Choosing the pressure for a target lattice parameter b in TaCoRhRu (Pmmm)

We want to know at what pressure the lattice parameter b of TaCoRhRu (Pmmm) comes to 3.7821 Å, give or take 0.0020 Å. To find out, we run PBE in VASP. Calculations are limited to this set: 0, 2.5, 5 and 7.5 GPa.

The first setting is 0 GPa, which gives 3.8190 Å. We know that pressure usually shortens the lattice parameters. With the current value too high, that points towards 5 GPa, and the run there gives 3.7944 Å.

A straight line through the last two runs reaches the target at about 7.5 GPa. The nearest setting available is 7.5 GPa, which gives 3.7828 Å. That is close enough to 3.7821 Å, and the search ends after three runs.